The linear thermal expansion coefficient at 300 K of crystals that contain sodium and a search for a target value

We have 12 crystals that contain sodium to choose from. We want one with a linear thermal expansion coefficient at 300 K of 14.3 ×10⁻⁶/K, give or take 0.7 ×10⁻⁶/K. Each candidate is calculated in turn with PBEsol in VASP 6.6.1. First, the Debye temperature of every candidate. Earlier calculations give these values:

```
candidate            elastic Debye temperature (K)
NaInSe2 (R-3m)                               253.7
NaAu2 (cubic Laves)                          205.6
Na3Lu2YS6 (C2/m)                             323.6
NaBiSe2 (R-3m)                               211.3
NaTl2RhF6 (Fm-3m)                            229.2
Na3LiTe2 (Pn-3m)                             198.2
K5Na3S4 (P-43m)                              226.1
NaAg3Cl4 (Pm-3m)                             183.0
K7NaSe4 (P-43m)                              185.4
NaSbO3 (R-3)                                 390.3
NaSnN (P6_3mc)                               334.9
KNaTe (P4/nmm)                               182.3
```

Among crystals that contain sodium, a higher Debye temperature mostly goes with a smaller linear thermal expansion coefficient at 300 K, according to earlier results. That helps us pick the next candidate. We start with Na3LiTe2. The result is 30.5 ×10⁻⁶/K. That is too high. So next we pick a crystal with a higher Debye temperature: Na3Lu2YS6, at 323.6 K. It gives 17.0 ×10⁻⁶/K. From the last two results, a straight line points to a Debye temperature of roughly 348.7 K. We take NaSnN, with 334.9 K, as the closest. It gives 14.7 ×10⁻⁶/K. It meets the target within the tolerance. We have found our crystal.